Search for the pressure that gives HgPbS2 (R-3m) a target minimum optical phonon frequency

At which pressure does HgPbS2 (R-3m) have a minimum optical phonon frequency of 71 cm⁻¹? A deviation of up to 1 cm⁻¹ is accepted. The search uses LDA calculations run in the unnamed plane-wave code. The set of accessible settings is limited to 0, 2, 4, 6 and 8 GPa.

A first run at 0 GPa gives 60 cm⁻¹. Step one took the extreme setting. The value came out too low. This leaves settings on a single side. 4 GPa is chosen next. The result is 68 cm⁻¹. A linear estimate from the last two runs gives about 5.5 GPa. The closest setting available is 6 GPa. The run there gives 71 cm⁻¹. This value is within the tolerance around the target of 71 cm⁻¹. The search is complete after three runs.